This search asks at which pressure BaHfAl2O6 (P4/mmm) reaches a volume per atom of 10.41 Å³, within 0.04 Å³. UPET 0.3.1 with PET-MAD-S 1.6 supplies the values. Only the settings 0, 5, 10 and 20 GPa are available for a run, and the search stays within them.

The first run, at 5 GPa, gives 10.15 Å³. At this point the value is too low. The next run uses 0 GPa, because pressure lowers the volume per atom, and it gives 10.40 Å³. The search ends here, since the result matches 10.41 Å³ within the tolerance.